Which of the crystals that contain indium has the wanted minimum direct gap

We look among 11 crystals that contain indium for one with a minimum direct gap of 0.66 eV, within 0.06 eV. The minimum direct gap is calculated with AM05 in Elk 10.4.9, one candidate after another. These calculations start from structures relaxed with PBEsol, not with the method used for the properties themselves.

The table below gives the mean atomic mass of each candidate, which is known beforehand.

| candidate | mean atomic mass (u) |
|---|---|
| InAlSb2 (P3m1) | 96 |
| GaInN2 (R-3m) | 53 |
| YScInN3 (P3m1) | 48 |
| TaInO4 (P-4m2) | 60 |
| In2AsP (P-4m2) | 84 |
| ScAl2InN4 (P3m1) | 34 |
| Al2InAs3 (I-4m2) | 66 |
| GaInP2 (P-4m2) | 62 |
| Ga3InP4 (P-4m2) | 56 |
| Y3InN4 (Cmmm) | 55 |
| AlInAs2 (P-4m2) | 73 |

We know from earlier results that, within crystals that contain indium, a higher mean atomic mass usually comes with a smaller minimum direct gap, and we let this guide the choice. We begin with Al2InAs3, whose minimum direct gap comes out at 1.05 eV. To bring the value down, the next candidate is AlInAs2, with a higher mean atomic mass, namely 73 u. Its result is 0.70 eV. The result agrees with the target within the tolerance, so the search ends with this crystal.